The aim is to find the strain along [0001] under uniaxial stress at which Si5Ge6Pb (P3m1) has a mean nearest-neighbour distance of 2.467 Å, to within 0.002 Å. Calculations were performed with RPBE using SIESTA 5.4.2. Calculations are available only at the following settings: -2, -1, 0, +1 and +2 %.

A first calculation at 0 % gives 2.485 Å. As stretching a crystal usually moves its atoms apart, and the value obtained so far was too high, the search continued with -2 %. The result was 2.466 Å. This is within the tolerance, and the search ends here. By interpolation between runs, the setting for exactly 2.467 Å is about -1.89 %.